This page tracks a search among 9 crystals that contain magnesium. The goal is a band gap of 4.21 eV, give or take 0.10 eV. Candidates are calculated one by one with evGW0@PBEsol in VASP. We did not relax the structures again here. They had already been relaxed with r2SCAN. For all candidates, the mean atomic mass is known in advance:

| candidate | mean atomic mass (u) |
|---|---|
| MgZn2O3 (P3m1) | 34 |
| MgBeSe2 (P-4m2) | 48 |
| MgO (rock salt) | 20 |
| MgCd3S4 (I-42m) | 61 |
| MgSn2O3 (P3m1) | 52 |
| MgO (zinc blende) | 20 |
| MgSe (zinc blende) | 52 |
| Mg2SeS (I-42d) | 40 |
| CaMg3Se4 (Cm) | 54 |

Earlier results for crystals that contain magnesium show a trend. Those with a higher mean atomic mass mostly have a smaller band gap. We use this to guide the choice. The search begins with CaMg3Se4, which gives 4.08 eV. This is too low. So we pick a crystal with a lower mean atomic mass: MgSe, at 52 u. It gives 4.20 eV. This crystal meets the target of 4.21 eV within the tolerance. We stop here, after two runs.